### Screening crystals of space group I-4m2 for a given volume per atom

Among 13 crystals of space group I-4m2, one with a volume per atom of 8.9 Å³, within 0.8 Å³, is sought. Candidates are calculated one at a time with PET-MAD-S 1.6+D3(BJ) in UPET.

Known for all candidates is the mean atomic mass, listed here:

\begin{tabular}{lr}
\hline
candidate & mean atomic mass (u) \\
\hline
YNbO4 & 41 \\
Hg7Se2S5 & 123 \\
Ti3Pt3SiGe2 & 100 \\
Al5As3P2 & 42 \\
SiGeO4 & 27 \\
Mg3Te2Se & 68 \\
Al2BAsP2 & 34 \\
Cd3Te2S & 104 \\
Si4GeC5 & 25 \\
Ga3In2SbAs4 & 86 \\
Al3As2P & 44 \\
Be8Se5S3 & 35 \\
AlGa2P3 & 43 \\
\hline
\end{tabular}

The choice rests on earlier results for crystals of space group I-4m2, in which a higher mean atomic mass mostly comes with a larger volume per atom.

The search starts with Hg7Se2S5, which gives 26.7 Å³.

The result is too high. Next is YNbO4, whose mean atomic mass is lower at 41 u, and it gives 14.6 Å³.

Too high, so the search moves to a lower mean atomic mass. SiGeO4, at 27 u, gives 9.4 Å³.

It is therefore the crystal that was sought, and no further candidates need checking.